## Finding the strain along [0001] under uniaxial stress that gives MgGeN2 (P3m1) a wanted mean nearest-neighbour distance

The task: find the strain along [0001] under uniaxial stress at which MgGeN2 (P3m1) has a mean nearest-neighbour distance of 1.875 Å, to within 0.001 Å. Each run is a PBEsol calculation in VASP. The choice is limited to -1.5, 0, +1.5 and +3 %, the only settings at which runs can be made.

The first run, at +1.5 %, gives 1.879 Å. The current value is too high. Since stretching a crystal usually moves its atoms apart, we choose 0 %, and the result is 1.875 Å. That meets the target: 0 % gives 1.875 Å, after two runs.